**Screening of crystals that contain indium for a chosen maximum zone-centre phonon frequency without LO shift**

I searched 9 crystals that contain indium for a maximum zone-centre phonon frequency without LO shift of 290 cm⁻¹ within 10 cm⁻¹. The maximum zone-centre phonon frequency without LO shift of each candidate was computed individually with MACE-MPA-0 in MACE. The following table gives the known mean atomic mass for every candidate.

```
candidate	structure	mean atomic mass (u)
In6As5P	P3m1	91
In4Se2SI	Cm	97
Sc3InN4	I4/mmm	38
InHgSnO4	Pmc2_1	71
Li4GaIn2Bi	R-3m	67
Ti2InFe4As	R-3m	64
YAlInN3	P2_1	45
GaIn2BiSb2	Imm2	125
Ga2In2GeO8	C2/m	44
```

For crystals that contain indium, earlier results indicate that the maximum zone-centre phonon frequency without LO shift is mostly lower where the mean atomic mass is higher. I chose the candidates accordingly. I began with Ga2In2GeO8, which gave 731 cm⁻¹. This is too high, so I turned to a crystal with a higher mean atomic mass: In4Se2SI, whose mean atomic mass is 97 u. It gave 268 cm⁻¹. I estimated the required mean atomic mass at about 94 u with a straight line through the last two points. In6As5P, at 91 u, was the closest match left and gave 304 cm⁻¹. The search ended without a match. From the results so far and the rule that guided the search, the wanted crystal should have a mean atomic mass between 91 u and 97 u, yet none of the untried candidates falls in that range. The closest result was that of In6As5P, at 304 cm⁻¹.